At which pressure does the lattice parameter a of Lu4PdGe8 (Pmm2) come to 3.8706 Å, within 0.0050 Å? Calculations with LDA in VASP answer this. The accessible settings are limited to 0, 2.5, 5 and 10 GPa.

Run 1 at 5 GPa: 3.8204 Å.
Pressure usually shortens the lattice parameters. With the value too low, this points to 0 GPa as the next setting. Result: 3.8683 Å.
The result meets the target of 3.8706 Å within tolerance. The search ends after two runs.